# Finding the pressure that gives BaS (rock salt) a chosen minimum direct gap

At which pressure does the minimum direct gap of BaS (rock salt) reach 3.74 eV, within 0.02 eV? Calculations with PBEsol0 in VASP answer this. Relaxation of the structures was done separately, with PBEsol. Calculations are available only at 0, 1.5, 3 and 6 GPa.

At 0 GPa, the first run gives 3.81 eV.

At the first setting, which lies at one end of those available, the value is too high. It follows that the next candidate is 1.5 GPa. This run gives 3.73 eV.

The search therefore ends, since the result is within the tolerance.

Interpolation between the runs puts exactly 3.74 eV at about 1.31 GPa.